Among 9 crystals that contain carbon, I looked for one with a density of 7.162 g/cm³, within 0.200 g/cm³, calculating one at a time with r2SCAN in VASP. Below is the mean atomic mass of each candidate, which was known beforehand.

| candidate | mean atomic mass (u) |
|---|---|
| Ta2Nb2VC5 (R3m) | 65.87 |
| ZrTiCN (R3m) | 41.28 |
| Si3GeC4 (P3m1) | 25.62 |
| TiTa2VC4 (P4/mmm) | 63.59 |
| ZrHf3C4 (R-3m) | 84.34 |
| Zr4HfCN4 (R3m) | 61.14 |
| Hf4Al3C6 (P6_3/mmc) | 66.69 |
| NbRuMoC (P-6m2) | 75.48 |
| Mo2AlC (P6_3/mmc) | 57.72 |

To choose, I relied on what earlier results show for crystals that contain carbon: where the mean atomic mass is higher, the density is mostly higher too. The first candidate was ZrTiCN, and its density came out as 6.101 g/cm³. The value was below the target. Going to a higher mean atomic mass meant Mo2AlC, at 57.72 u, which gave 7.247 g/cm³. This one fits, and the search ended after two runs.